To see where the minimum direct gap of Si3Ge2SnN8 (Pm) comes to 2.57 eV within 0.04 eV, I varied the biaxial strain in the (010) plane and calculated each case with r2SCAN in the unnamed code. Of all the settings, only -2.4, -1.2, 0, +1.2 and +2.4 % are open to me for runs.

The first calculation was at 0 %. It came out at 3.04 eV. Since the value was too high and one run says nothing about the direction, I checked -1.2 % too and found 3.18 eV. This made things worse, so I went the other way, to +1.2 %, and found 2.83 eV. A linear estimate from the two latest runs gives about +3.0 %. The nearest available setting is +2.4 %, and there the result was 2.57 eV. This is close enough to 2.57 eV, and the search ended with that run.